Among 13 films with (11-20) faces, we look for one with a surface energy of 1.122 J/m², within 0.060 J/m², calculating the surface energy with PET-OMAD-S+D3(BJ) in UPET for one candidate at a time.

The following table collects the mean nearest-neighbour distance for each candidate, as obtained in earlier calculations.

| candidate | crystal structure | film | mean nearest-neighbour distance (Å) |
|---|---|---|---|
| ZnSiN2(11-20) | R3m | 9.2 Å | 1.755 |
| GaAlSb2(11-20) | R3m | 13.0 Å | 2.622 |
| AlGaPN(11-20) | P3m1 | 6.9 Å | 1.974 |
| AlGaInN3(11-20) | P3m1 | 4.9 Å | 1.883 |
| YAgSe2(11-20) | P3m1 | 6.2 Å | 2.593 |
| GaInN2(11-20) | R-3m | 6.3 Å | 2.018 |
| CdPbTeSe(11-20) | P3m1 | 11.6 Å | 2.711 |
| Zn4CdTe2Se3(11-20) | R3m | 6.2 Å | 2.465 |
| GaInO3(11-20) | R3c | 7.9 Å | 1.949 |
| SrIn2P2(11-20) | P6_3/mmc | 4.1 Å | 2.579 |
| ZnTe(11-20) | wurtzite | 8.6 Å | 2.570 |
| Al2CS(11-20) | R3m | 8.7 Å | 1.996 |
| Al2GaAs3(11-20) | P3m1 | 6.0 Å | 2.432 |

In earlier results for films with (11-20) faces, candidates with a larger mean nearest-neighbour distance mostly had a lower surface energy, so we let the mean nearest-neighbour distance steer the search.

Calculating CdPbTeSe(11-20) first, we find a surface energy of 0.351 J/m². To bring the result up, we pick a crystal with a smaller mean nearest-neighbour distance, namely Al2GaAs3(11-20) (2.432 Å), and obtain 1.035 J/m². Being below the target, this calls for a candidate with a smaller mean nearest-neighbour distance. GaInN2(11-20), at 2.018 Å, gives 1.995 J/m². At this point the search ends without a match. Going by the results so far and the rule that guided the search, the crystal we are looking for should have a mean nearest-neighbour distance between 2.018 Å and 2.432 Å, yet none of the untried candidates falls in that range. The closest we came was Al2GaAs3(11-20), with 1.035 J/m².